Which pressure brings the volume per atom of WSeS (R3m) to 17.2 Å³? We accept anything within 0.1 Å³. To find out, we run GFN1-xTB in tblite. Nothing between the listed points is computed. The available settings are 0, 1, 2 and 3 GPa.

We start at 0 GPa. The result is 17.7 Å³. The value came out too high. What we know is that pressure lowers the volume per atom. So 2 GPa is the sensible next step. It gives 17.1 Å³. This is close enough to 17.2 Å³. We are done, after two runs. Between the runs, interpolation gives about 1.67 GPa for a value of exactly 17.2 Å³.